The aim is a mean nearest-neighbour distance of 2.2163 Å (tolerance 0.0020 Å) for Sr3ZrHf2O9 (P4/mmm), to be reached by adjusting the biaxial strain in the (110) plane. All runs are carried out with VASP 6.6.1 at the r2SCAN level. No settings other than -2.25, -1.5, -0.75 and 0 % are available for runs.

The search is begun at 0 %, where 2.2257 Å is found. Because stretching a crystal usually moves its atoms apart, a value that is too high indicates on which side the search should continue. Accordingly, −1.5 % is tried next, and 2.2061 Å is obtained. From a straight line through the two latest points, the target is expected at about −0.72 %. A run at −0.75 %, the nearest possible setting, gives 2.2168 Å. The target of 2.2163 Å is thus reached within the tolerance, and the search ends here.